The aim is to find the biaxial strain in the (0001) plane that gives La2O3 (P6/mmm) a strain normal to the plane of -0.53 %, within 0.07 %. This is worked out with a series of calculations using r2SCAN in VASP 6.6.1. Only -2, -1, +1 and +2 % are available as settings for the runs.

The first run, at -2 %, gives 0.78 %. Physics gives a clear hint here, since a crystal that is stretched in a plane usually gets thinner across it. As the value so far is too high, the next step is +1 %, which yields -0.35 %. That step went the right way but not far enough, so the next run is at +2 %, further on. It gives -0.68 %. The target of -0.53 % turns out to lie in a gap between two neighbouring settings, +1 % and +2 %. Neither result is within the tolerance, so no setting qualifies. The closer one is +2 %, with -0.68 %, and a straight-line estimate between them places the target at about +1.5 %.